# Finding the biaxial strain in the (001) plane that gives K2PtCl6 (Fm-3m) a target density

The density of K2PtCl6 (Fm-3m) should come to 3.583 g/cm³, within 0.004 g/cm³. Runs with r2SCAN in GPAW 26.7.0 search for the biaxial strain in the (001) plane that gives it. We can run at -2.25, -1.5, -0.75 and 0 % only.

Starting at 0 % gives 3.492 g/cm³.

The value so far is too low. Since stretching a crystal usually lowers its density, the next run uses −0.75 %, which gives 3.520 g/cm³.

A straight line through the last two runs reaches the target at about −2.44 %. The nearest available setting, −2.25 %, gives 3.582 g/cm³.

This meets the target of 3.583 g/cm³ within tolerance, and no further runs are needed.